# Finding the pressure that gives ZrHf4N5 (R-3m) a chosen lattice parameter a

The question here is at which pressure the lattice parameter a of ZrHf4N5 (R-3m) reaches 3.1781 Å, within 0.0020 Å. I answered it with rev-vdW-DF2 calculations in CP2K 2026.2. Runs are possible only at the following settings: 0, 3, 6 and 9 GPa.

The first calculation is at 0 GPa. The result is 3.1957 Å. So far the result is too high. Since pressure usually shortens the lattice parameters, the next setting should be 3 GPa. The run with 3 GPa gives 3.1844 Å. Following a straight line through the last two points, the target lies near 4.7 GPa. The next run is therefore at 6 GPa. It gives 3.1737 Å. The settings 3 GPa and 6 GPa are neighbours. The target of 3.1781 Å lies between their results. Neither result is within the tolerance. The closest one is 6 GPa, with 3.1737 Å. A straight line between the two results reaches the target at about 4.8 GPa.

The table below lists all runs described above, in the order they were made.

```json
[
  {"pressure (GPa)": 0, "a (Å)": 3.1957},
  {"pressure (GPa)": 3, "a (Å)": 3.1844},
  {"pressure (GPa)": 6, "a (Å)": 3.1737}
]
```